From a set of 15 crystals that contain platinum, a crystal with a mean nearest-neighbour distance of 1.771 Å is sought, with a tolerance of 0.030 Å. The mean nearest-neighbour distance is computed for one candidate at a time using PBE in VASP 6.6.1.

Each candidate is listed below together with its mean atomic mass, which is already known.

<table>
<tr><th>candidate</th><th>structure</th><th>mean atomic mass (u)</th></tr>
<tr><td>PdPtBiI</td><td>P3m1</td><td>159.34</td></tr>
<tr><td>CoPtB2</td><td>Amm2</td><td>68.91</td></tr>
<tr><td>AgPtIr3</td><td>R3m</td><td>175.92</td></tr>
<tr><td>PtPbH6</td><td>R-3m</td><td>51.04</td></tr>
<tr><td>Fe5Ni3Pt2</td><td>R-3m</td><td>84.55</td></tr>
<tr><td>NiPtSiGe</td><td>P2_1</td><td>88.62</td></tr>
<tr><td>PtRh</td><td>R-3m</td><td>149.00</td></tr>
<tr><td>LuInPt</td><td>P-62m</td><td>161.62</td></tr>
<tr><td>HfNiPtSi2</td><td>I-4m2</td><td>97.69</td></tr>
<tr><td>TiCoPt2Si4</td><td>Pm</td><td>76.16</td></tr>
<tr><td>Pt3SiGe</td><td>Cmcm</td><td>137.19</td></tr>
<tr><td>LiPt2Sn</td><td>P6_3/mmc</td><td>128.95</td></tr>
<tr><td>TiFeNi3Pt3</td><td>P-4m2</td><td>108.13</td></tr>
<tr><td>Pd3Pt3Si2</td><td>Pmmm</td><td>120.08</td></tr>
<tr><td>TiAlCoPt</td><td>Pmmm</td><td>82.22</td></tr>
</table>

For crystals that contain platinum, previous results indicate that the mean nearest-neighbour distance is mostly larger where the mean atomic mass is higher. The next candidate is chosen on this basis. The search begins with HfNiPtSi2. Its mean nearest-neighbour distance is calculated to be 2.444 Å. The value lies above the target. The search therefore moves to PtPbH6, whose mean atomic mass of 51.04 u is lower, and obtains 1.757 Å. This crystal is therefore the one sought, and the search ends after two runs.